Our question is which of 10 crystals that contain calcium has a band gap of 0.4 eV, allowing a tolerance of 0.1 eV. We calculate the band gap with optB88-vdW in CP2K, one candidate after another. Earlier calculations have already provided the mean nearest-neighbour distance for every candidate, as shown in the table below.

| candidate | mean nearest-neighbour distance (Å) |
|---|---|
| CaSi2 (I4/mmm) | 2.45 |
| CsCaF3 (cubic perovskite) | 2.46 |
| Ca5ZnO6 (P-6m2) | 2.24 |
| Ca3BiN (Pm-3m) | 2.66 |
| CaLuScTe2Se2 (P2/m) | 2.81 |
| Ca3As4P2Cl4 (P3m1) | 2.53 |
| CaSnO3 (cubic perovskite) | 2.20 |
| Ca2TaBiO6 (I4/m) | 2.11 |
| Ca2In (Pnma) | 3.27 |
| Ca6BiSbN2 (Fm-3m) | 2.65 |

Earlier work on crystals that contain calcium shows a trend that helps here, since a larger mean nearest-neighbour distance tends to come with a smaller band gap. Following this trend, we can pick the next candidate more sensibly.

We begin with Ca2TaBiO6, whose band gap comes out as 2.7 eV. To bring the value down toward the target, we pick a crystal with a larger mean nearest-neighbour distance, namely CsCaF3 with 2.46 Å. It yields 7.1 eV. The rule of thumb did not work for CsCaF3, whose result lies further from the target. The mean nearest-neighbour distance is evidently not the whole story, and we keep searching. Since the result is too high, the next candidate should have a larger mean nearest-neighbour distance. Ca2In, at 3.27 Å, gives 0.0 eV. This is too low, so we next try a crystal with a smaller mean nearest-neighbour distance: Ca3BiN, whose mean nearest-neighbour distance is 2.66 Å. It gives 0.4 eV. This crystal therefore meets the target of 0.4 eV within the tolerance, and the search stops after four runs.